Target: a mean nearest-neighbour distance of 2.891 Å for Au (fcc), within 0.010 Å. Variable: share of Au replaced by Rh. Method: PBEsol in VASP 6.6.1. Runs are available only at 0, 25, 50, 75 and 100 %.

First run, at 50 %: 2.777 Å.

Too low. With one run the direction is unknown, so a second run is made at 0 %: 2.887 Å. The result lies within tolerance. Total: two runs.